**Locating a target mean nearest-neighbour distance for NaLaTi2O6 (P4/mmm) by varying the shear strain between [100] and [001]**

For NaLaTi2O6 (P4/mmm), the aim is a mean nearest-neighbour distance of 2.093 Å, within 0.001 Å, and the quantity to be varied is the shear strain between [100] and [001]. The calculations were carried out at the PBE level in CP2K. Calculations are, however, available only at 0, +1.8, +3.6 and +5.4 %, so the answer must be drawn from these settings alone.

A first calculation at 0 % produces 2.098 Å. +3.6 % is taken next, because the first run, made at the outermost setting, returned a value that was too high and so left only one direction open. The value at +3.6 % is 2.090 Å. On a linear estimate, the target should be met at approximately +2.2 %. The closest setting on offer is +1.8 %, and there the result is 2.093 Å. The result lies within the tolerance, so no further runs are needed.